**Setting the mean nearest-neighbour distance of ScTlS2 (P6_3/mmc) by biaxial strain in the (10-10) plane**

We want the biaxial strain in the (10-10) plane at which ScTlS2 (P6_3/mmc) has a mean nearest-neighbour distance of 2.7628 Å, give or take 0.0006 Å. I used PBE in CP2K 2026.2 to find it. The runs are limited to -1.2, 0, +1.2 and +2.4 %.

Starting at 0 %, I got 2.7613 Å. Right now the value is too low. Since stretching a crystal usually moves its atoms apart, I moved to +1.2 %. The value there is 2.7630 Å. This one is within the tolerance. The search is finished. For exactly 2.7628 Å, interpolation between the runs gives about +1.06 %.